Searching over the share of S replaced by Se for a wanted Debye temperature in SiS2 (I-42d)

At which share of S replaced by Se does the Debye temperature of SiS2 (I-42d) reach 262.7 K, within 6.0 K? Calculations with PBE in VASP should answer this. Only a fixed set of settings can be run here: 0, 25, 50, 75 and 100 %.

Run one is at 75 % and yields 234.2 K. That falls short of the target. A second run at 100 % should show the direction, and it gives 213.1 K. A linear estimate from the last two points puts the target near 41 %. We run the closest available setting, 50 %, and get 261.2 K. That matches 262.7 K within the tolerance, so no more runs are needed.

Every calculation mentioned above appears below, in running order.

```
share replaced (%)  elastic Debye temperature (K)
75                                          234.2
100                                         213.1
50                                          261.2
```